### Searching over the biaxial strain in the (11-20) plane for a wanted minimum direct gap in GaN (wurtzite)

The aim is to find the biaxial strain in the (11-20) plane at which GaN (wurtzite) has a minimum direct gap of 2.02 eV, to within 0.03 eV. The runs use PBEsol in VASP 6.6.1. The choice is limited to -1.5, 0, +1.5 and +3 %. Settings in between can't be run.

The first run, at 0 %, gives 1.90 eV. That falls short of the target. A second run at -1.5 % should show the direction, and it gives 2.00 eV. Close enough to the target of 2.02 eV. The search ends after two runs.